For Li2S (antifluorite), I want the volume per atom that puts the pressure at -3.3 GPa, within 0.2 GPa. The runs use revPBE+D3(BJ) in the unnamed code. My calculations cover 13.874, 14.151, 14.429, 15.044 and 15.498 Å³ and nothing else.

I start at 14.151 Å³, which gives -1.0 GPa. Because a smaller volume means a higher pressure and the current value is too high, the next setting to try is 14.429 Å³. It gives -1.8 GPa. A straight line through the last two runs reaches the target at about 14.95 Å³. The nearest available setting is 15.044 Å³, which gives -3.4 GPa. This falls within the tolerance, so I ended the search.